Finding the biaxial strain in the (110) plane that gives ScZr2C3 (I4/mmm) a chosen volume per atom

Aim of this experiment: find the biaxial strain in the (110) plane that brings the volume per atom of ScZr2C3 (I4/mmm) to 12.881 Å³ (tolerance 0.040 Å³). Method: LDA, as implemented in GPAW. Keep in mind that calculations are possible at 0, +1.5, +3 and +4.5 % and at no other settings.

We start at 0 % and obtain 12.284 Å³.

Known from physics: stretching a crystal usually gives it more volume. With the current value too low, the search moves to +3 % and obtains 12.864 Å³. Since this value is within the tolerance, we stop here, after two runs.